The task is to find the biaxial strain in the (0001) plane at which the strain normal to the plane of HfMoN2 (P-3m1) reaches −1.2 %, within 0.2 %. Each run is a PET-OMat-S calculation in UPET 0.3.1. The set of permitted settings is limited to -3, -1.5, +1.5 and +3 %.

The initial run is made at +3 % and gives −2.3 %. The current value is too low. Since a crystal that is stretched in a plane usually gets thinner across it, the next run uses −1.5 %, which gives 1.3 %. Drawing a straight line through the last two results puts the target near +1.6 %. The next run uses +1.5 % and gives −1.2 %. The run at +1.5 %, with −1.2 %, meets the target of −1.2 %. In total the search needed three runs.